We want to know at which biaxial strain in the (0001) plane the mean nearest-neighbour distance of W2Mo2Te5Se3 (P3m1) comes to 2.6540 Å, allowing a deviation of 0.0010 Å. Calculations with rev-vdW-DF2 in VASP give the answer. Calculations are available at -1.6, -0.8, 0, +0.8 and +1.6 % and at no other settings.

As a starting point, we take −1.6 %. The result is 2.6493 Å. To correct a value that is too low, we use the fact that stretching a crystal usually moves its atoms apart. This leads to −0.8 %, and the run gives 2.6540 Å. This meets the tolerance, and the search finishes.